Calculations with VASP 6.6.1 at the PBE level are employed to determine the strain along [010] under uniaxial stress at which the mean nearest-neighbour distance of TaGa (Cmmm) equals 2.7805 Å within 0.0020 Å. Because runs can be performed only at -3, -1.5, 0, +1.5 and +3 %, the discussion that follows is confined to these settings.

At +1.5 %, the initial calculation yields 2.7624 Å. This value is too low, and since a single run cannot show which direction to take, a second run is made at +3 %, giving 2.7550 Å. Linear estimation from the two most recent results places the target near -2.2 %. The closest setting on offer is -1.5 %, where the result is 2.7819 Å. The result is therefore close enough to the target, and the search concluded after three runs.